### On the strain along [001] under uniaxial stress required for a given band gap of BeBrCl (Pbam)

This section seeks the strain along [001] under uniaxial stress that brings the band gap of BeBrCl (Pbam) to 5.37 eV within 0.01 eV, using a series of LDA calculations in GPAW with local orbitals. The geometries were not optimised in this step, having previously been relaxed with PBE+D3(BJ). The set of settings at which calculations were possible is limited to -3, -2, -1 and 0 %.

The starting point is 0 %, for which the calculation returns 5.33 eV. A value that is too low at an extreme setting leaves only one direction open. Accordingly, −2 % was examined next, and it gave 5.40 eV. A straight line through the last two results reaches the target at about −1.1 %. The nearest available setting is −1 %, which gives 5.36 eV. This value meets the target of 5.37 eV within the tolerance, so no further runs are required.